This search concerns Na2Se (antifluorite): which thickness of a film with (110) faces gives a mean nearest-neighbour distance of 2.91 Å, within 0.01 Å? Each run is a PET-OMat-S calculation in UPET 0.3.1. Only the settings 4.8, 9.7, 14.5 and 19.4 Å are available, so the search is limited to these values.

We start at 4.8 Å and get 2.86 Å. The value from the first run, made at the extreme setting, is too low. With only one direction left, we take 14.5 Å next. The result is 2.91 Å. The value lies within the tolerance of the target, so no further runs are needed.